Search for the biaxial strain in the (100) plane that gives SiO2 (rutile) the wanted in-plane stress

Here the question is at what biaxial strain in the (100) plane the in-plane stress of SiO2 (rutile) comes to 5.630 GPa within 1.000 GPa, and it is answered by PBEsol calculations run in Quantum ESPRESSO 7.5. Only the settings -2, -1, +1 and +2 % were accessible in the calculations.

At +2 %, the initial value is 11.398 GPa. Because more stretching needs more tensile stress, a result that is too high points to +1 % as the next setting. That run gives 5.770 GPa. This lies within the tolerance, so the search ends here.